Screening of crystals of two elements for a given Drude plasma energy

The aim was to find which of 13 crystals of two elements has a Drude plasma energy of 4.025 eV, within 0.200 eV. Candidates were calculated one after another using PBEsol in FLEUR. Before these calculations, the structures were relaxed with PBE, which is a different method. The Fermi velocity of each candidate is known from earlier calculations and is listed below.

| candidate | structure | mean Fermi velocity (×10⁵ m/s) |
|---|---|---|
| TiGe | rock salt | 3.49 |
| ZrN | rock salt | 10.12 |
| ZrH2 | I4/mmm | 4.17 |
| TiC | rock salt | 5.62 |
| NbIr | P4/mmm | 6.08 |
| AgAu | P4/mmm | 12.10 |
| IrRu | WC type | 5.12 |
| AlRu | CsCl type | 5.42 |
| LiPt | WC type | 8.53 |
| GaCo | CsCl type | 2.49 |
| NbMo | CsCl type | 8.40 |
| ScAl | CsCl type | 4.55 |
| HfH2 | I4/mmm | 4.77 |

The search is guided by a trend seen in earlier results for crystals of two elements. In these, a higher Fermi velocity is mostly accompanied by a higher Drude plasma energy.

NbMo was calculated first and gave a Drude plasma energy of 8.250 eV.

Since the value was above the target, we chose a crystal with a lower Fermi velocity. The choice was TiGe, at 3.49 ×10⁵ m/s, which gave 2.331 eV.

Drawing a straight line through the last two results gives a Fermi velocity of about 4.90 ×10⁵ m/s for the target. We chose HfH2, at 4.77 ×10⁵ m/s, and obtained 3.930 eV.

It is therefore the crystal that was looked for. The search required three runs.